Setting the net spin moment per atom of MnFe2Co2 (Fmmm) by biaxial strain in the (001) plane

Target: a net spin moment per atom of 2.054 μB for MnFe2Co2 (Fmmm), within 0.006 μB. Setting: biaxial strain in the (001) plane. Method: PBEsol in VASP 6.6.1. The available settings are limited to 0, +0.75, +1.5 and +2.25 %.

The first run, at 0 %, gives 1.984 μB.

Run one used an extreme setting, and its value was too low. That leaves settings on one side only, and +0.75 % comes next, giving 2.008 μB.

Using a straight line through the two latest runs, the estimate is about +2.19 %. The nearest setting available is +2.25 %. Result: 2.067 μB.

Since the target falls between the results at +0.75 % and +2.25 %, we try +1.5 %, which lies in between. The result is 2.035 μB.

The target of 2.054 μB lies between what +1.5 % and +2.25 % give, and those two are neighbours, so no setting remains to try. Neither result is within tolerance. The best available is +2.25 % with 2.067 μB, and linear interpolation suggests about +1.95 %.